### Pressure as a control of the minimum direct gap in HfSn3SeS7 (P3m1)

We determine the pressure at which the minimum direct gap of HfSn3SeS7 (P3m1) reaches 1.051 eV, within 0.010 eV, using rev-vdW-DF2 calculations in CP2K. Structural relaxation had been carried out with PBE+D3(BJ) before the present calculations. Calculations are available only at 0, 1.5, 3, 4.5 and 6 GPa.

The calculation at 0 GPa, the starting point, gives 1.210 eV. The first run sat at the edge of the available settings and exceeded the target. The search therefore moved inward to 1.5 GPa, where the result was 1.166 eV. From the last two runs, a linear estimate puts the target at about 5.4 GPa. The closest available setting is 6 GPa, which gives 0.999 eV. Drawing a straight line through the last two results gives about 4.6 GPa for the target. At 4.5 GPa, the nearest setting available, the result is 1.056 eV. This value falls within the tolerance, and no further runs are needed.